Among 12 crystals of four elements, a crystal with a maximum zone-centre phonon frequency without LO shift of 127.23 cm⁻¹, within 20.00 cm⁻¹, is sought. Candidates are calculated one after the other with SevenNet-0 in SevenNet. The following table lists the mean nearest-neighbour distance of the candidates, taken from earlier calculations.

```
candidate           mean nearest-neighbour distance (Å)
BaCaTi2O6 (I-42m)                                 2.119
BaCdCuPd (F-43m)                                  3.132
Y2TaAs3O (Immm)                                   2.477
K2TaNbS6 (P4/mmm)                                 2.616
La2ZrPbO6 (R-3)                                   2.225
HfTiSiGe (Pm)                                     2.577
Co3NiSiSn (P3m1)                                  2.374
ScSn2BiO6 (Imm2)                                  2.100
Sr3ZrHf2O9 (P-3m1)                                2.246
Zr4AlInC2 (P-6m2)                                 2.514
Sb2POF (P4/nmm)                                   2.467
BaMgFeH6 (F-43m)                                  1.819
```

Among crystals of four elements, a larger mean nearest-neighbour distance has mostly been found together with a lower maximum zone-centre phonon frequency without LO shift in earlier results. The choice of the next candidate is guided by this.

A first calculation was made for HfTiSiGe, giving 338.77 cm⁻¹. Since the result was too high, K2TaNbS6 was chosen next for its larger mean nearest-neighbour distance of 2.616 Å. A value of 336.42 cm⁻¹ was obtained. That is too high, so the next candidate should have a larger mean nearest-neighbour distance: BaCdCuPd, with a mean nearest-neighbour distance of 3.132 Å. It gives 119.15 cm⁻¹. The result matches the target, 127.23 cm⁻¹, and this crystal is accepted. The search is completed after three runs.